### Screening of crystals that contain silver for a chosen bulk modulus

To find which of 11 crystals that contain silver has a bulk modulus of 111.08 GPa within 4.00 GPa, I calculated the candidates one by one using UPET at the PET-MAD-S 1.6 level.

For each candidate, the formation energy was already available from earlier calculations. These values are as follows.

| candidate | formation energy (eV/atom) |
|---|---|
| AlAgB4C4 (P2/m) | -0.011 |
| InAg2Au (P-3m1) | 0.002 |
| CsAgClF (P4/mmm) | -1.467 |
| CuAgSb2S4 (Pmn2_1) | -0.299 |
| Ca3Ag3SbP2 (P-62m) | -0.831 |
| Cu4AgSn (F-43m) | 0.038 |
| K4Ag2BiSb (Amm2) | -0.474 |
| Li4AgI5 (R-3m) | -1.280 |
| ScInAg2S4 (P222_1) | -0.953 |
| K4AgAuP2 (Cm) | -0.537 |
| Ag2SnBi (P-6m2) | 0.202 |

In earlier results for crystals that contain silver, those with a higher formation energy mostly had a higher bulk modulus. I relied on this when choosing the next candidate. I began with Ca3Ag3SbP2, which gave 61.30 GPa. With the result too low, a higher formation energy was called for, and CuAgSb2S4 (-0.299 eV/atom) came next, giving 37.68 GPa. With CuAgSb2S4, the value moved away from the target instead of toward it, so the formation energy cannot be the only factor. As the result was below the target, the next candidate needed a higher formation energy. Cu4AgSn, with 0.038 eV/atom, gave 113.21 GPa. With this result inside the tolerance, this crystal is the one sought, found after three runs.